Finding a crystal with a given electron affinity among films with (110) faces that contain oxygen

Using r2SCAN in VASP 6.6.1, I calculate the electron affinity of 9 films with (110) faces that contain oxygen one at a time until one reaches 4.8 eV within 0.1 eV.

Earlier calculations provide the band gap for all candidates, as follows.

\begin{tabular}{lrrr}
\hline
candidate & crystal structure & film & band gap (eV) \\
\hline
IrO2(110) & I4\_1/amd & 5.5 Å & 0.3 \\
Zn3SO2(110) & Cmc2\_1 & 5.1 Å & 2.5 \\
NbVO4(110) & I4\_1md & 4.7 Å & 0.8 \\
ThSiO4(110) & I4\_1/amd & 5.0 Å & 4.4 \\
Si2N2O(110) & Cmc2\_1 & 14.2 Å & 4.3 \\
Ta2O5(110) & C2/c & 9.1 Å & 3.5 \\
BaWO4(110) & I4\_1/amd & 8.5 Å & 4.7 \\
NaNO2(110) & Imm2 & 6.1 Å & 3.1 \\
SnSiO4(110) & C222\_1 & 10.2 Å & 3.2 \\
\hline
\end{tabular}

In earlier results for films with (110) faces that contain oxygen, the electron affinity mostly went down when the band gap went up. This guides the search.

My first run is for BaWO4(110), and the result is 2.6 eV. Since this falls short, the next candidate should have a smaller band gap. I choose Zn3SO2(110), at 2.5 eV, and get 4.0 eV. A linear estimate from the last two results gives a band gap of roughly 1.2 eV. The closest remaining candidate is NbVO4(110) (0.8 eV), which yields 4.8 eV. The result lies within the tolerance, so this crystal is the one sought.